# Biaxial strain in the (110) plane needed for a chosen volume per atom in ScAl8Co4 (I4/mmm)

We look for the biaxial strain in the (110) plane at which ScAl8Co4 (I4/mmm) has a volume per atom of 13.368 Å³. A deviation of up to 0.030 Å³ is accepted. Each run is a PBEsol calculation with VASP. Only the settings -1.6, -0.8, 0, +0.8 and +1.6 % are available for runs.

The search begins at 0 %, with a result of 13.538 Å³. The last result is too high. The relevant physics is that stretching a crystal usually gives it more volume. -1.6 % lies on the side this suggests. Its result is 13.233 Å³. The last two runs suggest, by a straight line, a setting of about -0.89 %. The closest we can use is -0.8 %. It gives 13.385 Å³. The result falls within the tolerance. The search is done, with three runs in total.